**Search of crystals that contain niobium for a specified value of band gap**

This section describes a search among 10 crystals that contain niobium for one whose band gap equals 2.76 eV, within 0.10 eV. Each candidate is calculated individually with G0W0@PBE in VASP. Prior to these calculations, all structures were relaxed with r2SCAN.

The table below gives the known mean atomic mass of every candidate.

| candidate | structure | mean atomic mass (u) |
|---|---|---|
| NaNbO3 | cubic perovskite | 32.78 |
| ScNbO4 | P-4m2 | 33.64 |
| NbFeSb | half-Heusler | 90.17 |
| TaNbN2 | Pc | 75.47 |
| Na2TaNbO6 | Pmm2 | 41.58 |
| KNbO3 | R3m | 36.00 |
| TaNbO5 | Pm | 50.55 |
| ScNbPb2O6 | P4/mmm | 64.83 |
| Li2TaNbO6 | R3 | 38.37 |
| Rb2NbBiO6 | Fm-3m | 56.88 |

For crystals that contain niobium, previous results indicate that the band gap is mostly smaller where the mean atomic mass is higher. The next candidate is chosen on this basis. The first calculation is carried out for TaNbN2 and yields a band gap of 0.66 eV. Since the result falls short of the target, the next candidate should have a lower mean atomic mass. TaNbO5, at 50.55 u, is selected and yields 2.97 eV. Fitting a straight line to the last two points gives a mean atomic mass of roughly 52.82 u for the target. Among the candidates left, Rb2NbBiO6, with 56.88 u, is closest. Its result is 1.12 eV. The search ends without a match. Based on the results so far and the rule that guided the search, the wanted crystal should have a mean atomic mass between 50.55 u and 56.88 u, but none of the remaining candidates falls in that interval. After three runs, the closest result was that of TaNbO5, at 2.97 eV.